## Selecting from crystals that contain thorium by elastic constant C12

Among 12 crystals that contain thorium, which has an elastic constant C12 of 63 GPa, within 2 GPa? To find out, we calculated the elastic constant C12 of one candidate at a time with r2SCAN in the unnamed plane-wave code. Below, the candidates are listed together with their formation energy from earlier calculations.

| candidate | formation energy (eV/atom) |
|---|---|
| ThPb2 (P4/nmm) | −0.304 |
| ThGeO4 (I4_1/amd) | −3.018 |
| ThBrN (P4/nmm) | −2.303 |
| Th5Sn3 (P6_3/mcm) | −0.571 |
| ThSiO4 (I4_1/amd) | −3.630 |
| ThCs2F6 (P-62m) | −3.870 |
| ThIn4C4 (I4/m) | 0.582 |
| ThPd2Ge2 (I4/mmm) | −0.845 |
| ThSbTe (P4/nmm) | −1.222 |
| ThRb2F6 (P-62m) | −3.880 |
| ThNa2F6 (P-62m) | −3.836 |
| ThAl4C4 (I4/m) | −0.389 |

Earlier results for crystals that contain thorium show that those with a higher formation energy mostly have a higher elastic constant C12. We use this to guide the choice of candidates.

A first calculation for ThGeO4 gives 60 GPa.

The value lies below the target. A crystal with a higher formation energy is therefore next: ThSbTe, whose formation energy is −1.222 eV/atom. It gives 63 GPa.

With this result, the crystal is identified after two runs.